Which biaxial strain in the (010) plane yields an in-plane stress of −11.17 GPa (within 1.00 GPa) for Mg7ZnO8 (P2/m)? We answer with rigid-ion Morse calculations in LAMMPS 22 Jul 2025. Runs are possible at -3, -1.5, +1.5 and +3 %, and at no other setting.

A first run at −1.5 % returns −5.43 GPa.

We know that more stretching needs more tensile stress. With the current value too high, this points to −3 %, which yields −11.39 GPa.

This matches the target −11.17 GPa within the tolerance, so no further run is needed. The search uses two runs.

Between the runs, an interpolation places the exact value of −11.17 GPa near −2.94 %.